Task: find the biaxial strain in the (001) plane at which the minimum direct gap of Si (diamond) reached 2.650 eV, within 0.007 eV. Calculations were run with r2SCAN+rVV10 in VASP. We could run the calculations at -2.4, -1.6, -0.8 and 0 %, and at no other settings.

Run 1 was made at 0 % and gave 2.750 eV. The result of the first run, made at an end of the range of settings, was too high. That left only the settings on one side. -0.8 % was tried next and gave 2.701 eV.

Fitting a straight line to the last two runs gave about -1.63 %. The closest setting on hand, -1.6 %, was run next and gave 2.652 eV. The search ended here, since the result was inside the tolerance. Total: three runs.